For PtS2 (CdI2 type), we ask which number of layers gives an ionisation energy of 5.424 eV, with a tolerance of 0.040 eV, and answer it with PBE+D3(BJ) runs in VASP. Runs can be performed at 1, 2, 3 and 5 layers, but not at any intermediate setting.

We start at 2 layers, which gives 5.508 eV.

The value is above the target. A second run at 3 layers is needed to find the direction, and gives 5.397 eV. This lies within the tolerance, which completes the search.